Finding the pressure that gives Co4Si3Ge (R3) a chosen density

The question here is at which pressure the density of Co4Si3Ge (R3) reaches 7.24 g/cm³, to within 0.01 g/cm³. We answer it with PBE calculations in VASP. The calculations can only be run at the following settings: 0, 2.5, 5 and 7.5 GPa.

The first run, at 5 GPa, gives 7.41 g/cm³.

The result so far is too high. Since pressure raises the density, the next setting should lie on the side that corrects this, so we ran 2.5 GPa, which gave 7.33 g/cm³.

The last two runs define a straight line, and it meets the target at about -0.3 GPa. Since 0 GPa is the nearest setting we can use, we run there and find 7.24 g/cm³.

That is close enough to the target of 7.24 g/cm³, and no further runs were needed. In total the search took three runs.